Among 11 crystals of three elements, we look for one whose density comes to 13.876 g/cm³, with a tolerance of 0.400 g/cm³. We compute the density candidate by candidate, using PBEsol in Quantum ESPRESSO 7.5.

Each candidate comes with a known mean atomic mass, listed in the table below.

```
candidate  structure  mean atomic mass (u)
Ta3NbC2         P3m1                 110.0
Sc2CO          P-6m2                  29.5
MgWO4           Cmcm                  45.4
Nb3InN4        Pm-3m                  56.2
BiVO4           Cmmm                  54.0
Ag2RhIr         P3m1                 127.7
TiSiGe          F222                  49.5
PdIrGe        P4/nmm                 123.8
Sc6RhTe2       P-62m                  69.8
Zr2SN           R-3m                  57.1
TiVAl2        P4/mmm                  38.2
```

Earlier results show a trend for crystals of three elements. When their mean atomic mass is higher, their density is mostly higher as well, so I let this guide the choice.

Our first calculation treats TiSiGe and gives a density of 5.623 g/cm³. Because the result is too low, we move to a higher mean atomic mass and choose PdIrGe (123.8 u). Its result is 13.375 g/cm³. To raise the result, we look for a crystal with a higher mean atomic mass. Ag2RhIr, at 127.7 u, gives 14.034 g/cm³. The search stops here, after three runs, because this crystal meets the target closely enough.